### Which of the crystals that contain niobium has the wanted formation energy?

Among 10 crystals that contain niobium, we look for one with a formation energy of -2.88 eV/atom, within 0.09 eV/atom. We calculate candidates one by one with r2SCAN in GPAW. For each candidate, the table gives the known mean atomic mass.

```
candidate,structure,mean atomic mass (u)
TiTaNbAl5,P4/mmm,57
Ta3NbB4,Pm-3m,85
Rb2NbSbO6,Fm-3m,48
TiTaNbC3,P3m1,60
Ta3Nb4W,Pmmm,137
Nb3Co,Pm-3n,84
ZrHfNb2S8,C2/m,59
Nb2O5,Pmmn,38
Nb2SiC,R-3m,56
NbW,P4/nmm,138
```

Earlier results on crystals that contain niobium point to a trend: where the mean atomic mass is higher, the formation energy is mostly higher. This trend guides the choice.

Our first choice, Nb3Co, yields -0.01 eV/atom.

The value is too high. Next comes Rb2NbSbO6, whose mean atomic mass of 48 u is lower, and it gives -2.19 eV/atom.

Too high. A lower mean atomic mass should help, so we try Nb2O5 (38 u) and get -2.93 eV/atom.

The result lies within the tolerance of the target, which makes this the crystal we seek.